# Thickness of a film with (0001) faces as a control on the minimum direct gap of MgSnO3 (R-3)

We ask at which thickness of a film with (0001) faces the minimum direct gap of MgSnO3 (R-3) reaches 2.838 eV, within 0.020 eV, and answer this with PBE calculations in Quantum ESPRESSO. Calculations are available only at the following settings: 4.8, 9.5, 14.3 and 19 Å.

We begin at 9.5 Å, where the calculation yields 3.015 eV.

The value is too high, but with only one point the direction is unclear. A run at 14.3 Å gives 2.879 eV.

The value approached the target but did not reach it. Moving on to 19 Å, the result is 2.824 eV.

The value falls within the tolerance, and the search stops here, having used three runs.